## Finding the share of Cd replaced by Hg that gives Cd8Te6SeS (Pmm2) a set volume per atom

The share of Cd replaced by Hg is sought at which the volume per atom of Cd8Te6SeS (Pmm2) comes to 31.82 Å³ (tolerance 0.01 Å³). Method: Stillinger-Weber in LAMMPS 22 Jul 2025. Runs are possible only at 0, 37.5, 50, 75 and 100 %.

The run at 50 % comes out at 31.79 Å³.
The value falls short of the target. A second run at 37.5 %, to find the direction, gives 31.82 Å³.
The result is close enough to 31.82 Å³, so the search is complete after two runs.